# Search among crystals that contain lead for a target formation energy

Which of 11 crystals that contain lead has a formation energy of -1.0616 eV/atom, within 0.1000 eV/atom? The formation energy is calculated for one candidate at a time with r2SCAN in VASP 6.6.1.

For all candidates, the mean atomic mass is known beforehand:

```
candidate                  mean atomic mass (u)
SiPb2 (Imm2)                                147
RbPb2AsBr2 (P-6m2)                          122
RuPbAsP (P3m1)                              104
CdPb2SeS2 (I4/mmm)                          112
SrSn2PbO6 (I-42m)                            63
FePbO2 (Cmcm)                                74
PbZrO3 (Amm2)                                69
Pb2Sb2O7 (Fd-3m)                             70
CsPbF3 (cubic perovskite)                    79
BaSrPb2O6 (P4/mmm)                           74
Ge2PbTe2Se (Cm)                             114
```

Among crystals that contain lead, a higher mean atomic mass mostly goes with a higher formation energy, according to earlier results. The search uses this.

Starting with PbZrO3 gives a formation energy of -2.7585 eV/atom.

Too low. The next choice is Ge2PbTe2Se, whose mean atomic mass is higher at 114 u. It yields -0.2293 eV/atom.

The straight line through the last two results reaches the target at a mean atomic mass of about 99 u, and RuPbAsP (104 u) is closest among those left. It gives 0.0289 eV/atom.

The result for RuPbAsP moved away from the target, against the rule of thumb. Mean atomic mass alone does not decide the outcome. The search continues. To bring the value down, FePbO2 is taken next, with a lower mean atomic mass of 74 u. It gives -1.0773 eV/atom.

This crystal meets the criterion, so no further candidates are checked.